# Finding the share of Ga replaced by In at which AlGa2P3 (Imm2) reaches a target density

This search varies the share of Ga replaced by In for AlGa2P3 (Imm2) until its density comes within 0.030 g/cm³ of 3.952 g/cm³. Each run uses r2SCAN in the unnamed plane-wave code. Runs are possible only at 0, 25, 50, 75 and 100 %.

The first run, at 25 %, gives 3.681 g/cm³.
That is too low. One run does not show which way to go, so a second run follows at 50 %. It gives 3.824 g/cm³.
A linear estimate places the target at about 72 %. Since 75 % is the nearest available setting, the next run uses it and gives 3.948 g/cm³.
That is within the tolerance. The search ends after three runs.